Among 11 crystals of four elements, you look for a maximum zone-centre phonon frequency without LO shift of 235.4 cm⁻¹, with a tolerance of 20.0 cm⁻¹. The calculations run one by one in UPET 0.3.1 with PET-MAD-S 1.6.

The following table shows, for each candidate, the volume per atom that earlier calculations report.

```
candidate           volume per atom (Å³)
LaPt2GePb (Pmm2)                   21.81
Ti2MoSnS8 (C2/m)                   20.74
BaSrZr2O6 (P4/mmm)                 14.53
K2CuBiBr6 (Fm-3m)                  32.53
AlMo4SiN2 (P-6m2)                  12.37
Al2InSbN4 (Pm)                     13.39
Nb2GeSnO8 (Cmm2)                   12.22
In5Sb2As2P (R3m)                   30.34
BeAg2SnS4 (I-42m)                  21.15
LiInPtSn (F-43m)                   18.01
SrYIr4C4 (F222)                    14.37
```

Among crystals of four elements, those with a larger volume per atom mostly have a lower maximum zone-centre phonon frequency without LO shift in earlier results, and this guides our choice.

The search begins with AlMo4SiN2. The calculation yields a maximum zone-centre phonon frequency without LO shift of 574.1 cm⁻¹.

Too high, so you choose LaPt2GePb, whose volume per atom is larger at 21.81 Å³. The calculation gives 221.6 cm⁻¹.

That matches the target of 235.4 cm⁻¹, and the search ends after two runs.